To locate the thickness of a hydrogen-capped film with (001) faces giving an electron affinity of 3.27 eV (within 0.01 eV) for SiGe2 (C2/c), a series of PBEsol calculations was run in CP2K. Prior to these calculations, the structures were relaxed with r2SCAN. The grid of settings comprised 6.5, 9.7, 12.9 and 16.2 Å only.

Starting at 9.7 Å, we obtained 3.23 eV. The value was too low. To establish which way to proceed, a second run was carried out at 16.2 Å, with the result 3.31 eV. The target was bracketed by 9.7 Å and 16.2 Å, and a run at 12.9 Å in between gave 3.27 eV. This was within the tolerance, and the search ended.